The biaxial strain in the (0001) plane needed for a target density in ZnHgS2 (P3m1)

For ZnHgS2 (P3m1) we search for the biaxial strain in the (0001) plane that gives a density of 6.590 g/cm³ within 0.010 g/cm³. Each run is an LDA calculation in VASP 6.6.1. Runs are possible only at -3, -2, -1 and 0 %.

At −1 % the result is 6.427 g/cm³. The value so far is too low. Since stretching a crystal usually lowers its density, the next setting to try is −2 %, which gives 6.508 g/cm³. Fitting a straight line to the last two runs gives an estimate of about −3.0 %. We take −3 %, as close as we can get, and obtain 6.590 g/cm³. This is close enough to the target of 6.590 g/cm³, and the search stops after three runs.

The table below collects every run mentioned so far, kept in the order it was carried out.

| strain (%) | density (g/cm³) |
|---|---|
| −1 | 6.427 |
| −2 | 6.508 |
| −3 | 6.590 |